Question for this entry: at which biaxial strain in the (001) plane does the in-plane stress of BaSrZrTiO6 (F-43m) come to −3.642 GPa (within 0.700 GPa)? I answer it with r2SCAN runs in VASP. I can only run the calculations at -2, -1, +1 and +2 %.

The first run, at −2 %, gives −8.242 GPa.

So far the result is too low. I know that more stretching needs more tensile stress, so the next setting to try was −1 %. It gave −3.897 GPa. This is within tolerance, so the search ends after two runs.